The question is which biaxial strain in the (10-10) plane gives In2O3 (R-3c) a band gap of 0.91 eV, within a tolerance of 0.01 eV. Each step is a calculation with PBE, carried out in VASP 6.6.1. Runs are available at -1, -0.5, 0, +0.5 and +1 % and at no other settings.

The search begins at 0 %, where the result is 0.94 eV. The result lies above the target. To find out which way to go, a second run is made at −0.5 %, and it gives 0.97 eV.

A linear estimate from the last two runs points to roughly +0.50 %, so the next run uses the nearest available setting, +0.5 %, and yields 0.91 eV. That falls inside the tolerance, which brings the search to a close.